At which share of F replaced by Cl does the volume per atom of CaF2 (fluorite) reach 22.28 Å³, to within 0.50 Å³? Calculations with PBEsol in VASP 6.6.1 can answer that. Not every setting is open to calculation. Runs can be carried out at 0, 12.5, 62.5, 75 and 100 % only.

Starting at 100 %, the calculation gives 24.29 Å³. With the first run at a limit of the range and its value too high, the remaining candidates all lie on one side. Trying 75 % next gives 21.97 Å³. That is within the tolerance, so the search ends after two runs. Strictly, interpolation between the runs suggests 22.28 Å³ is hit at about 78.3 %.